## Matching a desired elastic constant C13 within crystals that contain lead

A crystal with an elastic constant C13 of 87.7 GPa, within 2.0 GPa, is sought among 11 crystals that contain lead. One candidate at a time is calculated with r2SCAN in the unnamed code.

For each candidate, the volume per atom has been calculated before. These values are summarised in the table that follows.

| candidate | volume per atom (Å³) |
|---|---|
| SiPb (NiAs type) | 25.083 |
| PdPb (NiAs type) | 22.015 |
| HfTiPb2O6 (P4mm) | 13.565 |
| Ba3Hf2PbO9 (P4/mmm) | 14.938 |
| Cu2PbS2 (I4/mmm) | 17.900 |
| GePb4Te5 (R-3m) | 33.164 |
| GaPb2SbO6 (P4/mmm) | 12.523 |
| Sn2PbO4 (P4_2/mbc) | 17.935 |
| GePbC2 (P3m1) | 15.024 |
| RbPb2AsBr2 (P-6m2) | 33.739 |
| LaScPb (I4/mmm) | 30.362 |

We rely on a trend found in earlier results for crystals that contain lead. A larger volume per atom there mostly comes with a lower elastic constant C13. This trend informs which candidate to try.

Candidate 1 is GaPb2SbO6. Its elastic constant C13 is 108.8 GPa.

Too high a result calls for a larger volume per atom. The candidate Sn2PbO4, at 17.935 Å³, gives 33.2 GPa.

A linear estimate gives a volume per atom of about 14.033 Å³. Among the remaining candidates, HfTiPb2O6 comes closest at 13.565 Å³. It gives 87.7 GPa.

The crystal therefore meets the target. No further candidates were examined.